At which pressure does the minimum direct gap of HfSn3O8 (P-4m2) reach 1.389 eV? A deviation of 0.030 eV is allowed. The runs use PBE in VASP 6.6.1. The settings at which a calculation may be performed are restricted to 0, 4, 8 and 16 GPa.

Start at 0 GPa. The result is 1.221 eV.

An end setting was tried first, and the value was too low. The remaining settings all lie on one side of it. Next comes 8 GPa, which gives 1.527 eV.

A straight line through the last two runs reaches the target at about 4.4 GPa. The nearest available setting is 4 GPa. It gives 1.379 eV.

This result is within the tolerance. In total the search used three runs.

Here are all the runs described above. They are listed in the order they were made.

```
pressure (GPa)	minimum direct gap (eV)
0	1.221
8	1.527
4	1.379
```